# Finding the biaxial strain in the (001) plane that gives Ti7C3N4 (I4mm) a chosen density

For Ti7C3N4 (I4mm), a density of 5.14 g/cm³ is targeted, with a tolerance of 0.01 g/cm³. The biaxial strain in the (001) plane is varied, and each setting is calculated with PBEsol in VASP. Runs could be carried out at 0, +1, +2 and +3 % and at no other setting.

The first run, at 0 %, gives 5.30 g/cm³. The value obtained so far was too high. It is known that stretching a crystal usually lowers its density. The next run therefore used +1 %, on the side this points to. It gave 5.22 g/cm³.

Following a straight line through the two latest results, the target should lie near +2.0 %. The run is made at +2 % and yields 5.14 g/cm³. This value is within the tolerance. The search ends after three runs.